Screening films that contain sodium by ionisation energy

The task: find one of 11 films that contain sodium whose ionisation energy is 6.35 eV, within 0.30 eV. We calculate candidates one by one with r2SCAN in GPAW. Earlier work gives us the mean nearest-neighbour distance for all candidates. The table collects them.

| candidate | crystal structure | film | mean nearest-neighbour distance (Å) |
|---|---|---|---|
| NaBiF6(001) | Fm-3m | 4.3 Å | 2.030 |
| Na2TeO3(100) | Pma2 | 5.3 Å | 2.070 |
| NaBiF4(11-20) | R-3m | 4.0 Å | 2.191 |
| NaBeAs(11-20) | P6_3/mmc | 5.7 Å | 2.356 |
| NaBF4(001) | Cmcm | 6.9 Å | 1.544 |
| NaBr(110) | rock salt | 4.2 Å | 2.802 |
| Na3Bi(0001) | P6_3/mmc | 14.4 Å | 3.156 |
| Na4SeS(101) | P4/mmm | 3.8 Å | 2.823 |
| NaI(110) | rock salt | 4.5 Å | 3.035 |
| NaCl(001) | rock salt | 8.4 Å | 2.781 |
| CsNa2Bi(110) | Heusler | 5.7 Å | 3.302 |

For films that contain sodium, earlier results link the two properties: when the mean nearest-neighbour distance is larger, the ionisation energy is mostly lower. We choose candidates with this in mind.

1. Candidate one is NaCl(001). The calculation gives 7.04 eV.
2. The result lies above the target. The next candidate needs a larger mean nearest-neighbour distance. We take Na4SeS(101) (2.823 Å) and get 4.08 eV.
3. Below the target. Next comes NaBr(110), with a smaller mean nearest-neighbour distance of 2.802 Å. It gives 6.47 eV.

This is within the tolerance of the target, and the search stops after three runs.